At which biaxial strain in the (100) plane does Ba2CuHgO4 (P4/mmm) attain a density of 6.86 g/cm³, within a tolerance of 0.01 g/cm³? Calculations with PBEsol in VASP are used to answer this. Runs can be carried out at 0, +0.8, +1.6 and +2.4 % only.

At +1.6 %, the starting point, the calculation returns 6.79 g/cm³. With the value too low, the relation that stretching a crystal usually lowers its density determines the side on which to continue. The run at 0 % returns 6.94 g/cm³.

On a linear estimate from the last two runs, the target lies near +0.85 %. The closest setting available is +0.8 %, and the result there is 6.86 g/cm³. This value agrees with the target of 6.86 g/cm³ within the tolerance, so no further run is required.